Among 11 crystals that contain lanthanum, we search for one with a formation energy of −3.15 eV/atom within 0.07 eV/atom, calculating each candidate separately with r2SCAN in VASP.

Earlier calculations provide the mean nearest-neighbour distance of each candidate, as listed below.

```
candidate	structure	mean nearest-neighbour distance (Å)
NaLaPb2O6	P4/mmm	2.274
LaLu2ScS6	Pmn2_1	2.641
LaPbBi2	P4/mmm	3.478
LaCu2Ge2	I4/mmm	2.617
Ca3LaPb8	P-4m2	3.158
La2MgGeO6	R-3	2.020
LaNbSn2O6	R-3	2.101
La2AsN	Fd-3m	2.809
LaNi2Si2	I4/mmm	2.501
LaPd2As2	I4/mmm	2.690
La2CdS4	spinel	2.697
```

The choice was guided by earlier results for crystals that contain lanthanum, among which those with a larger mean nearest-neighbour distance mostly also have a higher formation energy.

1. LaPbBi2 is calculated first, with a result of −0.61 eV/atom.
2. Since the value is too high, the next candidate is NaLaPb2O6, with a smaller mean nearest-neighbour distance of 2.274 Å. Its result is −1.74 eV/atom.
3. The result is above the target, so we choose a crystal with a smaller mean nearest-neighbour distance, namely La2MgGeO6 (2.020 Å). It gives −3.18 eV/atom.

The result matches the target of −3.15 eV/atom within the tolerance, so this crystal is the one sought.